**Matching a desired volume per atom within a set of crystals of space group P-4m2**

Here we search 10 crystals of space group P-4m2 for one with a volume per atom of 9.253 Å³, accepting a deviation of 0.800 Å³. The calculations, made one candidate at a time, use LDA in VASP 6.6.1. The following table lists the known mean atomic mass of each crystal.

| candidate | mean atomic mass (u) |
|---|---|
| SiGeS4 | 38.16 |
| SiGe2Pb | 95.14 |
| Zr2HfWO8 | 56.06 |
| AlGaIn2As4 | 78.25 |
| LuTaO4 | 69.99 |
| ZnHg3Te4 | 147.19 |
| GaAlN2 | 31.18 |
| GaInSb2 | 107.02 |
| ZrSiO4 | 30.55 |
| RbInCuN2 | 58.37 |

For crystals of space group P-4m2, earlier results suggest a simple rule: where the mean atomic mass is higher, the volume per atom is mostly larger as well. We let this rule guide the search.

We begin with RbInCuN2. Its volume per atom comes out as 18.645 Å³. We are above the target, so we look for a lower mean atomic mass. The choice falls on ZrSiO4, with 30.55 u, which gives 9.747 Å³. This is the crystal we were looking for, and the search ends here after two runs.